### Searching among crystals that contain copper for a chosen net spin moment per atom

Out of 8 crystals that contain copper, one is sought whose net spin moment per atom equals 0.8 μB within 0.1 μB. The net spin moment per atom is computed candidate by candidate with PBEsol in the unnamed plane-wave code. Earlier calculations give the volume per atom of each candidate. The values are listed below.

| candidate | volume per atom (Å³) |
|---|---|
| NdCu2BiSe2O2 (P4mm) | 16.70 |
| Gd2CuO4 (I4/mmm) | 12.50 |
| CoCu (CsCl type) | 10.86 |
| Nd2CuO4 (I4/mmm) | 12.71 |
| CeCu2BiSe2O2 (P4mm) | 16.75 |
| Cd5CuO6 (P31m) | 15.20 |
| AlCoCuRu (P4mm) | 12.05 |
| Ce2CuO4 (I4/mmm) | 12.91 |

Among crystals that contain copper, a larger volume per atom mostly goes with a smaller value of the net spin moment per atom, according to earlier results. The search uses this relation.

The calculation begins with AlCoCuRu and yields 0.4 μB. The value falls short of the target, so the search moves to a smaller volume per atom. The next candidate, CoCu, has 10.86 Å³. It yields 0.7 μB. This is the crystal that was looked for. No further candidate needs to be examined.